**Biaxial strain in the (100) plane as a means of setting the density of Ga3SbAs2 (Imm2)**

Using MACE at the MACE-MPA-0+D3(BJ) level, we search for the biaxial strain in the (100) plane at which the density of Ga3SbAs2 (Imm2) equals 5.47 g/cm³ within 0.01 g/cm³. The set of settings at which runs were possible comprises -3, -2, -1 and 0 % and no others.

The search starts at 0 % and returns 5.40 g/cm³.

The value obtained so far is too low. Since stretching a crystal usually lowers its density, the next run used -1 %, which gave 5.47 g/cm³. The result agrees with the target of 5.47 g/cm³ within the tolerance, which concludes the search.